We have 10 crystals that contain tellurium and want one with a minimum direct gap of 0.45 eV, within 0.02 eV. The minimum direct gap is calculated for one candidate at a time, with PBEsol using Quantum ESPRESSO. Before these calculations, the structures had been relaxed with another method, rev-vdW-DF2.

We start from the mean atomic mass, which is known for all candidates. It is listed here:

```
candidate	structure	mean atomic mass (u)
WMo3Te8	Imm2	124.37
Mo4TeSe5S2	P3m1	80.86
WMoTe2Se2	P3m1	115.49
ScGe2SbTe5	P3m1	105.55
Sn4TeSeS2	Pm	93.19
WMoTe4	P-6m2	131.70
Mo4Te7Se	P3m1	113.00
WTe2	P6_3/mmc	146.35
GeSb2Te2Se2	R3m	104.18
W4TeSe5S2	P3m1	110.16
```

Since earlier results for crystals that contain tellurium show that a higher mean atomic mass mostly goes with a larger minimum direct gap, we can use the mean atomic mass to guide the choice.

We begin with WMoTe2Se2. Its minimum direct gap comes out as 0.68 eV. This is above the target. A lower mean atomic mass should help. GeSb2Te2Se2 has a mean atomic mass of 104.18 u, and its result is 0.33 eV. Joining the last two results with a straight line points to a mean atomic mass near 108.06 u. The closest remaining candidate is W4TeSe5S2, at 110.16 u, which yields 0.45 eV. This crystal therefore meets the target, and the search stops after three runs.